# Finding a crystal with a wanted band gap among crystals that contain hydrogen

This search goes through 10 crystals that contain hydrogen to find one with a band gap of 3.00 eV, within 0.20 eV. The band gap is calculated with PBE+D3(BJ) in VASP 6.6.1, one candidate at a time.

Earlier calculations give the formation energy of each candidate, listed in the table below.

```
candidate   structure  formation energy (eV/atom)
Ag2PH2Cl           Pm                      0.1287
ZrSb2H2O6       P-3m1                     −1.3814
BaCaH4          P-6m2                     −0.4778
NaLuH2F2          R3m                     −2.0343
Na2CaH2Cl2     P4/mmm                     −1.1654
AuBiH4           Cmmm                      0.4477
CaHgH3F          Amm2                     −0.6806
Ca2H2BrCl        P4mm                     −1.5791
H2O          I4_1/amd                     −1.0470
NiSnH3           Cmcm                      0.1198
```

For crystals that contain hydrogen, earlier results show a common pattern: when the formation energy is higher, the band gap is mostly smaller. Let's use that to pick candidates. As a first try, BaCaH4 gives 0.56 eV. That falls short, so the next candidate is ZrSb2H2O6, with a lower formation energy of −1.3814 eV/atom. Its result is 2.94 eV. This is the crystal we were looking for, so the search is finished.